### Which of the crystals that contain strontium has the wanted maximum zone-centre phonon frequency without LO shift

Among 10 crystals that contain strontium, which has a maximum zone-centre phonon frequency without LO shift of 765.6 cm⁻¹? We accept a deviation of 30.0 cm⁻¹. The maximum zone-centre phonon frequency without LO shift comes from PBE calculations in Quantum ESPRESSO 7.5, one candidate at a time. We already know the mean nearest-neighbour distances from earlier calculations. They are:

```
candidate,structure,mean nearest-neighbour distance (Å)
Sr2TiO4,I4/mmm,2.1198
SrGa2P2,P6_3/mmc,2.5902
BaSrTi2O6,P4mm,2.0776
SrTiO3,cubic perovskite,2.1322
Sr2MgWO6,I4/m,2.0889
Sr2TaGaO6,I4/m,2.1254
SrCuSb,half-Heusler,2.9451
SrSe,rock salt,3.1449
SrNbO3,cubic perovskite,2.1995
Sr2AlSbO6,Fm-3m,2.1104
```

Earlier results on crystals that contain strontium show mean nearest-neighbour distance and maximum zone-centre phonon frequency without LO shift moving in opposite directions in most cases. So a larger mean nearest-neighbour distance points to a lower maximum zone-centre phonon frequency without LO shift.

Starting with SrSe, we obtain 128.2 cm⁻¹.

This lies below the target. We move to a smaller mean nearest-neighbour distance and pick SrNbO3 (2.1995 Å). It gives 580.9 cm⁻¹.

That is too low. So we take a crystal with a smaller mean nearest-neighbour distance: BaSrTi2O6, at 2.0776 Å. It gives 770.3 cm⁻¹.

The target was 765.6 cm⁻¹, and this crystal meets it. We stop after three runs.